The task is to identify, among 9 crystals that contain zinc, a crystal whose elastic constant C13 equals 23.39 GPa within 1.00 GPa. Calculations are performed with PET-OMat-S in UPET for one candidate at a time. The table below gives, for each candidate, the volume per atom obtained in earlier calculations.

| candidate | structure | volume per atom (Å³) |
|---|---|---|
| Zn6TeSe5 | P3m1 | 24.61 |
| CdZnS2 | P3m1 | 23.11 |
| ZnCdSe2 | R3m | 26.70 |
| ZnGeN2 | R-3m | 9.85 |
| Mg6Zn2CN | P4/mmm | 16.39 |
| MgZnCd2S4 | I-4 | 23.77 |
| Ti4ZnSnC2 | P-6m2 | 14.49 |
| Zn7Te5Se2 | R3m | 27.86 |
| Mg2Zn2HgTe5 | R3m | 32.98 |

Among crystals that contain zinc, a larger volume per atom has in earlier results mostly gone together with a lower elastic constant C13. The search uses this to decide which candidate to try.

The calculation for Zn6TeSe5, the first candidate, yields 29.11 GPa. To bring the value down toward the target, a crystal with a larger volume per atom is chosen next: ZnCdSe2, at 26.70 Å³, which gives 30.04 GPa. For ZnCdSe2 the result departs from the target instead of approaching it, so the volume per atom cannot be all that matters. The search goes on from here. Because the last result is too high, we move to Zn7Te5Se2, whose volume per atom of 27.86 Å³ is larger. The calculation yields 23.67 GPa. The crystal therefore matches the target within the tolerance and is the one the search was looking for.